## Finding a crystal with the wanted maximum zone-centre phonon frequency without LO shift among crystals that contain germanium

We look for a crystal with a maximum zone-centre phonon frequency without LO shift of 385.0 cm⁻¹, give or take 20.0 cm⁻¹, among 16 crystals that contain germanium. The maximum zone-centre phonon frequency without LO shift is computed for one candidate after another, with PET-OMat-S in UPET 0.3.1. The table below lists the mean nearest-neighbour distance for each candidate, taken from earlier calculations.

\begin{tabular}{lrr}
\hline
candidate & structure & mean nearest-neighbour distance (Å) \\
\hline
Li2CdGe & Heusler & 2.784 \\
Ni3Pt2Si3Ge2 & P3m1 & 2.402 \\
GePN3 & Amm2 & 1.694 \\
SiGe3 & P3m1 & 2.448 \\
FeCo3Ni3Ge & P4mm & 2.480 \\
CdGePN & P3m1 & 2.073 \\
Au4GePbP4 & Amm2 & 2.385 \\
Si3Ge2Sn2C3 & R3m & 2.109 \\
Ta3Si4Ge2 & C2 & 2.603 \\
GeSnSb4Se8 & P2/m & 2.717 \\
Ge5TeSe4 & C2/m & 2.800 \\
Si6Ge7Pb2C & P3m1 & 2.379 \\
EuGeN2 & P3m1 & 2.017 \\
Pd4SiGe3 & R3 & 2.579 \\
Zn2AuPtGe2 & R3m & 2.593 \\
CuAuGe2 & Pmn2\_1 & 2.513 \\
\hline
\end{tabular}

In earlier results for crystals that contain germanium, the ones whose mean nearest-neighbour distance is larger mostly have a maximum zone-centre phonon frequency without LO shift that is lower, so the mean nearest-neighbour distance is a useful guide here.

1. The first candidate is Ge5TeSe4, and its maximum zone-centre phonon frequency without LO shift comes out as 155.1 cm⁻¹.
2. Too low a value calls for a smaller mean nearest-neighbour distance. The candidate CuAuGe2, with 2.513 Å, is calculated next and gives 207.7 cm⁻¹.
3. That is too low, so a crystal with a smaller mean nearest-neighbour distance is next: Si6Ge7Pb2C, whose mean nearest-neighbour distance is 2.379 Å. It gives 689.8 cm⁻¹.
4. The value lies above the target, and FeCo3Ni3Ge, whose mean nearest-neighbour distance of 2.480 Å is larger, is tried next. The result is 278.7 cm⁻¹.
5. From a straight line through the last two results, the target lies at a mean nearest-neighbour distance of about 2.454 Å. The best match left is SiGe3, with 2.448 Å, and it gives 379.0 cm⁻¹.

With that, the crystal we were after is found, after five runs.